Search over biaxial strain in the (0001) plane for the wanted band gap of KBrO3 (R3m)

This part of the work searches over biaxial strain in the (0001) plane for KBrO3 (R3m) until its band gap matches 3.625 eV to within 0.009 eV, using PBEsol calculations in VASP. The available settings are 0, +1.2, +2.4 and +3.6 %, and nothing in between can be run.

Starting from 0 %, we get 3.511 eV.

A value that is too low from the very end of the range narrows things down to one side. Our next run therefore used +2.4 %, and it returned 3.631 eV.

With that inside the tolerance, we can stop. The search used two runs altogether.